Finding the pressure that gives CaCu2Si2 (I4/mmm) a chosen lattice parameter c

The target is a lattice parameter c of 9.617 Å for CaCu2Si2 (I4/mmm), within 0.007 Å. The setting to vary is the pressure. Each run uses LDA in VASP. The available settings are 0, 2, 4, 6 and 8 GPa. No others can be used.

A run at 2 GPa comes first. It returns 9.675 Å. The value so far is too high. We know that pressure usually shortens the lattice parameters. The next setting is therefore 6 GPa. It gives 9.602 Å. The target lies between the results at 2 GPa and 6 GPa. So the next run is at 4 GPa, between them. It gives 9.638 Å. The search ends without a match. Neighbouring settings 4 GPa and 6 GPa bracket the target 9.617 Å. Both results lie outside the tolerance. Setting 6 GPa comes closest, with 9.602 Å. Interpolating between the two gives about 5.2 GPa.